Among 9 point defects in crystals that contain tin, a crystal is sought whose substitution energy equals 0.44 eV, within 0.10 eV. Each candidate is calculated in turn with PBE in the unnamed plane-wave code.

Known from earlier calculations, the change in volume per atom of the candidates is as follows.

```json
[
  {"candidate": "Hf2TiSnO8", "crystal structure": "P2", "defect": "N-doped, cell of 48 atoms", "change in volume (%)": 0.46},
  {"candidate": "Si5Sn3", "crystal structure": "R3m", "defect": "In-doped, cell of 32 atoms", "change in volume (%)": -0.08},
  {"candidate": "Si3Ge4Sn2C", "crystal structure": "Imm2", "defect": "V-doped, cell of 30 atoms", "change in volume (%)": 0.52},
  {"candidate": "Mg2SnO4", "crystal structure": "Imma", "defect": "Al-doped, cell of 28 atoms", "change in volume (%)": -3.03},
  {"candidate": "SiGe2Sn3N8", "crystal structure": "Pm", "defect": "Bi-doped, cell of 42 atoms", "change in volume (%)": 1.39},
  {"candidate": "Li3Ag3Sn2", "crystal structure": "Pmm2", "defect": "Bi-doped, cell of 32 atoms", "change in volume (%)": 1.23},
  {"candidate": "GeSn", "crystal structure": "wurtzite", "defect": "Pb-doped, cell of 36 atoms", "change in volume (%)": 0.56},
  {"candidate": "Ge3Sn", "crystal structure": "R3m", "defect": "In-doped, cell of 28 atoms", "change in volume (%)": 1.57},
  {"candidate": "Mg6AlSn", "crystal structure": "P-6m2", "defect": "Cd-doped, cell of 24 atoms", "change in volume (%)": 0.09}
]
```

Guided by earlier results for point defects in crystals that contain tin, in which a larger change in volume per atom mostly came with a higher substitution energy, the search picks its candidates accordingly.

The first candidate is N-doped Hf2TiSnO8, with a calculated substitution energy of 5.17 eV. A smaller change in volume per atom is needed after this high result, and Al-doped Mg2SnO4, at -3.03 %, is calculated next, giving -1.20 eV. Too low a result leads to In-doped Si5Sn3, a candidate with a larger change in volume per atom (-0.08 %). The calculation gives 0.48 eV. This crystal is therefore the one sought, and the search ends.